## Setting the thickness of a film with (0001) faces so that SiO2 (P3_221) has the required minimum direct gap

Task: determine the thickness of a film with (0001) faces for which the minimum direct gap of SiO2 (P3_221) equals 3.79 eV to within 0.01 eV, using RPBE calculations in VASP 6.6.1. All structures were first relaxed using PBEsol. The available settings are 5.5, 7.3, 9.1 and 10.9 Å. Runs cannot be performed anywhere else.

Starting at 10.9 Å, the calculation gives 3.96 eV. The first run, at the outermost setting, gave a value that is too high. With that, the search can only move in one direction. Next comes 7.3 Å, with a result of 3.79 eV. That lies within the tolerance, and the search is complete after two runs.